Which of 8 crystals of space group P6_3/mmc that contain tin has an elastic constant C13 of 25 GPa, within 2 GPa? The elastic constant C13 is calculated with PBEsol in VASP 6.6.1, one candidate at a time.

The following table lists the mean nearest-neighbour distance for every candidate, taken from earlier calculations.

| candidate | mean nearest-neighbour distance (Å) |
|---|---|
| SrAlSn | 2.93 |
| Ti2Sn | 2.73 |
| SiSn | 2.47 |
| V2SnC | 2.24 |
| Ni2Sn | 2.50 |
| LiAuSn | 2.80 |
| SrInSn | 3.05 |
| Li2MgSn | 2.80 |

Among crystals of space group P6_3/mmc that contain tin, a larger mean nearest-neighbour distance has mostly gone with a lower elastic constant C13 in earlier results, and the search uses this as a guide.

The first candidate is Ni2Sn, with an elastic constant C13 of 80 GPa. To lower the result, a crystal with a larger mean nearest-neighbour distance is taken: SrAlSn (2.93 Å). Its result is 25 GPa. The result lies within the tolerance, so this crystal is the one sought. The search took two runs.